The volume per atom of GaB2PN2 (P3m1) depends on the pressure. Target: 9.097 Å³, tolerance 0.030 Å³. Each run is an LDA calculation in VASP 6.6.1. Runs are possible at 0, 5, 10 and 15 GPa only.

We begin at 15 GPa and get 8.909 Å³.

It is known that pressure lowers the volume per atom. The value is too low, so 10 GPa is the next setting. It gives 9.084 Å³.

This falls within the tolerance, and the search is done.